The task is to find the pressure at which the minimum optical phonon frequency of FeSi (P2_13) reaches 227 cm⁻¹, within 1 cm⁻¹. Calculations with PBEsol in VASP answer this. Calculations are available only at 0, 4, 8, 12 and 16 GPa.

Run 1 is at 12 GPa and gives 224 cm⁻¹. The result is too low. A single run cannot show the direction. The next run is at 8 GPa, and it gives 220 cm⁻¹. The straight line through the last two points gives 15.0 GPa. The nearest possible setting is 16 GPa. There the value is 227 cm⁻¹. The result at 16 GPa, 227 cm⁻¹, meets the target. No further run is needed.

All runs are collected in the following table. They appear in the order in which they were carried out.

| pressure (GPa) | min. optical phonon at Γ (cm⁻¹) |
|---|---|
| 12 | 224 |
| 8 | 220 |
| 16 | 227 |